Finding the biaxial strain in the (0001) plane at which WN (WC type) reaches a target mean nearest-neighbour distance

Here the biaxial strain in the (0001) plane is varied until the calculated mean nearest-neighbour distance of WN (WC type) lies within 0.0020 Å of 2.2007 Å. All runs use PBE in GPAW. Calculations are limited to a fixed set of settings, namely -3, -1.5, 0, +1.5 and +3 %.

At −3 %, the starting point, the result is 2.1860 Å. It is known that stretching a crystal usually moves its atoms apart. With the value so far too low, the workflow continues on the side this indicates and calculates −1.5 %, which yields 2.1934 Å.

Drawing a straight line through the two most recent results puts the target near 0.0 %, so the next run uses the closest available setting, 0 %, and obtains 2.2005 Å. This meets the target within the allowed tolerance, and the search ends with three runs in total.

The table below lists every run described above, in the order in which it was made.

| strain (%) | mean nearest-neighbour distance (Å) |
|---|---|
| −3 | 2.1860 |
| −1.5 | 2.1934 |
| 0 | 2.2005 |